# A worked search through films that contain oxygen for a given electron affinity

Among 10 films that contain oxygen, the one with an electron affinity of 3.7 eV is to be found, to within 0.2 eV. The candidates are calculated one at a time in VASP 6.6.1 with PW91. The crystal structures used here had been relaxed beforehand with a different method, PBE. The table below gives the band gap for each candidate, as obtained in earlier calculations.

```json
[
  {"candidate": "Al2O3(001)", "crystal structure": "C2/m", "film": "22.0 Å", "band gap (eV)": 2.8},
  {"candidate": "GeO2(001)", "crystal structure": "P4_12_12", "film": "7.3 Å", "band gap (eV)": 1.9},
  {"candidate": "Cu2O(111)", "crystal structure": "Pn-3m", "film": "9.9 Å", "band gap (eV)": 0.5},
  {"candidate": "ZnSnO3(11-20)", "crystal structure": "R3c", "film": "10.7 Å", "band gap (eV)": 0.8},
  {"candidate": "In3Cu5O4(100)", "crystal structure": "P2", "film": "4.5 Å", "band gap (eV)": 0.5},
  {"candidate": "LiAlO2(11-20)", "crystal structure": "R-3m", "film": "12.7 Å", "band gap (eV)": 3.6},
  {"candidate": "LaTi2TaO8(100)", "crystal structure": "I-4m2", "film": "10.6 Å", "band gap (eV)": 2.7},
  {"candidate": "LaAlO3(100)", "crystal structure": "I4/mcm", "film": "10.8 Å", "band gap (eV)": 3.8},
  {"candidate": "ZrO2(001)", "crystal structure": "I4_1/amd", "film": "16.2 Å", "band gap (eV)": 3.1},
  {"candidate": "TiO2(001)", "crystal structure": "rutile", "film": "5.9 Å", "band gap (eV)": 2.7}
]
```

Among films that contain oxygen, a larger band gap has mostly been found together with a smaller electron affinity in earlier results. The search is guided by this rule. A value of 6.2 eV is obtained for GeO2(001), the first candidate. This result is too high, so a crystal with a larger band gap is chosen next: LaAlO3(100), whose band gap is 3.8 eV. It gives 2.4 eV. If a straight line is drawn through the last two results, the target is expected at a band gap of about 3.1 eV. The closest candidate left is ZrO2(001) (3.1 eV), for which 2.9 eV is obtained. A smaller band gap should bring the value up, so LaTi2TaO8(100) is chosen, with 2.7 eV. Its result is 4.1 eV. A linear estimate from the last two results gives a band gap of about 2.8 eV for the target. Among those left, Al2O3(001) is nearest with 2.8 eV. It gives 3.8 eV. With this crystal the target is reached, so no further candidates need to be calculated.